Finding the biaxial strain in the (001) plane that gives NbWCN (Pmma) a chosen density

At which biaxial strain in the (001) plane does the density of NbWCN (Pmma) come to 12.218 g/cm³, within 0.040 g/cm³? We determine this with r2SCAN in VASP 6.6.1. Calculations are possible at -4.5, -3, -1.5 and 0 % and at no intermediate or further settings.

The first run, at −3 %, gives 12.461 g/cm³.
The value so far is too high. Since stretching a crystal usually lowers its density, the next run moves to −1.5 %, which gives 12.203 g/cm³.
This is close enough to the target of 12.218 g/cm³, which ends the search after two runs.
The runs, interpolated, give about −1.59 % for exactly 12.218 g/cm³.